AlAg (R-3m): finding the strain along [0001] under uniaxial stress that gives a wanted Fermi velocity

We looked for the strain along [0001] under uniaxial stress at which the Fermi velocity of AlAg (R-3m) comes to 10.14 ×10⁵ m/s, allowing a tolerance of 0.02 ×10⁵ m/s. Each run used PBE in VASP. Calculations are available only at the following settings: 0, +0.8, +1.6 and +2.4 %.

The search begins at 0 %, which gives 10.24 ×10⁵ m/s.
The first run sat at one end of the available settings and its value came out too high. That leaves only the settings on one side, so the next run uses +1.6 %, which gives 10.21 ×10⁵ m/s.
That moved toward the target without reaching it. Going further, to +2.4 %, gives 10.10 ×10⁵ m/s.
Here the available settings are simply too coarse. The target of 10.14 ×10⁵ m/s falls between neighbouring settings +1.6 % and +2.4 %, and neither result is within the tolerance. Interpolating in a straight line gives about +2.11 %. The closest actual result is 10.10 ×10⁵ m/s, for +2.4 %.